At which biaxial strain in the (100) plane does the mean nearest-neighbour distance of NiPtSi2 (Pmc2_1) reach 2.3182 Å, within 0.0020 Å? I answered this with PBE calculations in VASP. The only settings available for runs are -3, -1.5, 0, +1.5 and +3 %.

First run: 0 %, result 2.3387 Å.
The result so far is too high. Since stretching a crystal usually moves its atoms apart, I moved to −1.5 %, which gives 2.3283 Å.
From a linear estimate over the last two runs, the target should be near −3.0 %. The nearest setting I can use is −3 %: 2.3174 Å.
That is close enough to 2.3182 Å, so I ended the search here.